## Selection of a crystal with a prescribed maximum zone-centre phonon frequency without LO shift from crystals of three elements

The question considered is which of 12 crystals of three elements reaches a maximum zone-centre phonon frequency without LO shift of 677.2 cm⁻¹, with a tolerance of 20.0 cm⁻¹. The maximum zone-centre phonon frequency without LO shift is computed candidate by candidate, with LDA in VASP. For reference, the volumes per atom of the candidates, taken from earlier calculations, are as follows.

```
candidate           volume per atom (Å³)
Sn4SeS7 (R3m)                     22.858
LaYO3 (P-3m1)                     14.220
Ga2SbP (P-4m2)                    23.466
ScAl3C3 (P6_3/mmc)                11.284
GeSeS (P3m1)                      20.085
InAlN2 (P-6m2)                    12.320
Al2AsP (P3m1)                     21.287
MgSn2Br6 (P-31m)                  29.436
Ga2CS (P3m1)                      15.420
CdPbS2 (P-4m2)                    28.602
LiAuSn2 (P-3m1)                   21.078
CaTiO3 (P4mm)                     11.262
```

The search draws on a tendency seen in earlier results for crystals of three elements, where those with a larger volume per atom mostly have a lower maximum zone-centre phonon frequency without LO shift. Calculated first, ScAl3C3 has a maximum zone-centre phonon frequency without LO shift of 801.2 cm⁻¹. To bring the result down, a crystal with a larger volume per atom is chosen, namely Ga2CS at 15.420 Å³, and it yields 641.2 cm⁻¹. A linear estimate from the last two results places the target near a volume per atom of 14.489 Å³. The closest remaining candidate is LaYO3, at 14.220 Å³, which yields 552.5 cm⁻¹. Against the guiding tendency, the value for LaYO3 is further from the target. The search continues, taking this into account, since the volume per atom is not decisive on its own. Since the result is below target, InAlN2 is chosen for its smaller volume per atom of 12.320 Å³. It gives 681.1 cm⁻¹. As the result falls within the tolerance, this crystal is the one the search was for.